### Dependence of the strain normal to the plane of ZrSi2 (Cmcm) on biaxial strain in the (001) plane

The aim is to find the biaxial strain in the (001) plane at which ZrSi2 (Cmcm) has a strain normal to the plane of 0.6 % within 0.1 %, using PBEsol calculations in VASP. Runs are available only at -1, -0.5, +0.5 and +1 %.

We begin at -0.5 % and obtain 0.3 %. The current value is too low, and a crystal that is stretched in a plane usually gets thinner across it. This points to -1 % as the next setting. It gives 0.6 %. This is within the tolerance, and the search ends.